**Determination of the biaxial strain in the (110) plane that sets the volume per atom of PtRh (P4/mmm)**

To find the biaxial strain in the (110) plane giving PtRh (P4/mmm) a volume per atom of 14.026 Å³ (tolerance 0.020 Å³), a series of PBEsol calculations was run in VASP. Permitted settings for the runs: -1.6, -0.8, 0, +0.8 and +1.6 %.

A first calculation at 0 % yields 14.242 Å³.

Given that the present value is too high and that stretching a crystal usually gives it more volume, the appropriate next setting is -1.6 %. It gives 14.033 Å³. This meets the target: at -1.6 % the value is 14.033 Å³, after two runs in total.